# Finding the strain along [0001] under uniaxial stress that gives Ge3N4 (P6_3/m) a chosen density

I tried to determine the strain along [0001] under uniaxial stress at which Ge3N4 (P6_3/m) reaches a density of 5.18 g/cm³, allowing a deviation of 0.01 g/cm³. All runs were done with PBEsol in GPAW 26.7.0. My calculations are limited to the settings -1.5, 0, +1.5 and +3 %.

I began with a run at +1.5 %, which gave 5.13 g/cm³. Because stretching a crystal usually lowers its density, and my value was too low, I tried 0 % next and obtained 5.18 g/cm³. Since this lies within the tolerance, I took it as the final result and stopped.